Calculations with PBE in VASP are used to find a pressure for Hf3P2Se2S (Amm2). At that setting, the density should equal 8.517 g/cm³ within 0.020 g/cm³. Only the settings 0, 1.5, 3, 4.5 and 6 GPa can be computed. Values between them are not available.

The first setting is 3 GPa. It gives 8.280 g/cm³. So far the result is too low. It is known that pressure raises the density. The search therefore moves to 4.5 GPa. The value there is 8.397 g/cm³. A straight line through the two latest results suggests about 6.0 GPa. Since 6 GPa is the nearest setting, we run there. It gives 8.510 g/cm³. This lies within the tolerance of the target, so the search ends.